# Tuning the density of ScAlO3 (Cm) by biaxial strain in the (100) plane

This section determines the biaxial strain in the (100) plane for which ScAlO3 (Cm) has a density of 3.53 g/cm³, with a tolerance of 0.01 g/cm³. The calculations were done with SevenNet 0.13.0 at the SevenNet-l3i5+D3(BJ) level. Runs are limited to -2, -1, 0, +1 and +2 %.

A first calculation at 0 % yields 3.62 g/cm³. Stretching a crystal usually lowers its density, and the value so far is too high. The next run accordingly uses +1 % and yields 3.57 g/cm³. A straight line through the last two points meets the target at about +1.8 %, so the next run is at +2 %, the nearest available setting. It gives 3.53 g/cm³. This meets the target of 3.53 g/cm³ within the tolerance, and the search stops here.